Our task concerns KMgScN2 (P-4m2). We look for the strain along [001] under uniaxial stress at which its mean nearest-neighbour distance is 2.2724 Å, within 0.0005 Å. The calculations use PET-OMAD-S+D3(BJ) and run in UPET. Keep in mind that only a few settings are available. They are 0, +0.8, +1.6 and +2.4 %.

First we try +1.6 %. We obtain 2.2757 Å. The current value is too high. Here the physics helps, since stretching a crystal usually moves its atoms apart. The next setting is therefore 0 %. It gives 2.2690 Å.

The last two runs define a straight line. That line hits the target near +0.81 %. We run at +0.8 %, the nearest setting, and obtain 2.2722 Å. This value lies within the tolerance. The search ends after three runs.

The table below lists every run described above, in the order in which it was made.

```
strain (%)	mean nearest-neighbour distance (Å)
1.6	2.2757
0	2.2690
0.8	2.2722
```